## Target maximum zone-centre phonon frequency without LO shift in crystals with the rock-salt structure

Using PBEsol in the unnamed plane-wave code, the maximum zone-centre phonon frequency without LO shift is calculated for candidates from 13 crystals with the rock-salt structure in turn until one lies within 10.00 cm⁻¹ of 246.78 cm⁻¹.

The table lists the bulk modulus of each candidate, taken from earlier calculations.

```
candidate	bulk modulus (GPa)
VN	345.60
AlN	263.16
LaSe	77.68
MgS	78.16
NbC	321.74
LaTe	62.12
LaS	90.06
MgO	157.61
MgSe	64.81
ZrS	149.19
ZrN	270.55
ThS	131.43
GaN	232.22
```

Earlier results for crystals with the rock-salt structure show that those with a higher bulk modulus mostly have a higher maximum zone-centre phonon frequency without LO shift. This guides the choice of the next candidate.

The first candidate is NbC, with a maximum zone-centre phonon frequency without LO shift of 541.49 cm⁻¹. Since the value is above the target, a crystal with a lower bulk modulus is chosen next. This is LaS (90.06 GPa), which gives 267.85 cm⁻¹. Joining the two most recent results by a straight line indicates a bulk modulus of about 72.22 GPa. Among those left, LaSe (77.68 GPa) lies nearest and gives 187.71 cm⁻¹. The value falls short of the target, so the search moves to a higher bulk modulus. MgS, at 78.16 GPa, gives 242.91 cm⁻¹. This is within the tolerance. The search ends after four runs with this crystal.